## Identifying a crystal with a required band gap among crystals of space group P3m1 that contain oxygen

The aim of this search is to identify, among 13 crystals of space group P3m1 that contain oxygen, one whose band gap equals 4.032 eV to within 0.100 eV. Each candidate was calculated individually with VASP 6.6.1 at the PBEsol level.

The table below gives the formation energy of each candidate, taken from earlier calculations.

| candidate | formation energy (eV/atom) |
|---|---|
| La3AlO6 | -3.1145 |
| LaLuY2O6 | -3.6099 |
| AgSbSeO | -0.1936 |
| ZrHfGeO6 | -2.7312 |
| LiCuO2 | -1.0113 |
| InAgO2 | -0.7439 |
| MgMn4Cd3O8 | -1.3265 |
| SrSnO3 | -2.0456 |
| Zn2Co2TeSeO2 | -0.2888 |
| LaEuO3 | -3.2504 |
| CaMgO2 | -2.7142 |
| Hf2Ge3SnO9 | -2.2033 |
| MgZn8CdO10 | -1.5494 |

Previous results for crystals of space group P3m1 that contain oxygen show a general tendency for the band gap to be smaller when the formation energy is higher, and candidates were chosen with this in mind. The first calculation, for Zn2Co2TeSeO2, yields a band gap of 0.000 eV. Since the result is too low, a candidate with a lower formation energy was selected, namely LaLuY2O6 (-3.6099 eV/atom), which gives 3.981 eV. Its value matches the target of 4.032 eV within the tolerance, so this is the crystal being looked for.